Target: a density of 2.483 g/cm³ for Be2C (antifluorite), within 0.004 g/cm³. Parameter: strain along [110] under uniaxial stress. Method: PBE in Quantum ESPRESSO. Settings other than -1.5, 0, +1.5 and +3 % cannot be run.

At 0 %, the calculated value is 2.454 g/cm³. Given that the present value is too low and that stretching a crystal usually lowers its density, the appropriate next setting is −1.5 %. It gives 2.483 g/cm³. This meets the target of 2.483 g/cm³ within the tolerance, and the search stops here.